What biaxial strain in the (001) plane gives Bi2Sb2Te3Se3 (Cm) an in-plane stress of 0.96 GPa, within 0.20 GPa? PBE+D3(BJ) calculations in VASP 6.6.1 provide the answer. The choice is limited to -3, -1.5, +1.5 and +3 %, since runs are possible only there.

The first result, at +3 %, is 1.54 GPa. So far the result is too high, and more stretching needs more tensile stress. The search therefore continues with +1.5 %, giving 0.83 GPa. The result is within the tolerance, and no further run is needed.